## Worked example: which pressure yields the wanted Drude plasma energy for Sn (I4_1/amd)

Problem: at which pressure does the Drude plasma energy of Sn (I4_1/amd) reach 9.619 eV, within 0.030 eV? We answer this with calculations using r2SCAN in the unnamed plane-wave code. The allowed settings are 0, 2, 4, 6 and 8 GPa, and no others.

The first run is at 0 GPa. It gives 9.084 eV.

A first result below the target at the outermost setting leaves only one direction open. The search therefore turns to 4 GPa and finds 9.389 eV.

We keep going in the same direction, to 6 GPa. The value there is 9.501 eV.

A linear estimate from the last two runs gives about 8.1 GPa. The nearest setting we can use is 8 GPa. There the value is 9.601 eV.

That is close enough to 9.619 eV. No further run is needed.

Here are all the runs in a single table. The rows follow the sequence of the work.

| pressure (GPa) | Drude plasma energy (eV) |
|---|---|
| 0 | 9.084 |
| 4 | 9.389 |
| 6 | 9.501 |
| 8 | 9.601 |